The target is a mean nearest-neighbour distance of 1.6594 Å for SiO2 (P4_12_12), with a tolerance of 0.0060 Å. The setting to be varied is the share of Si replaced by Ge. All runs use PBEsol in GPAW. Only the settings 0, 25, 50, 75 and 100 % can be computed. Values between them are not available.

The search starts at 75 %, which gives 1.7140 Å. This is too high. One run does not show which way to go. A second run is therefore made at 100 %. It gives 1.7697 Å.

A straight line through the two latest results suggests about 50 %. Since 50 % is the nearest setting, we run there. It gives 1.6603 Å. This is within the tolerance. No further run is needed.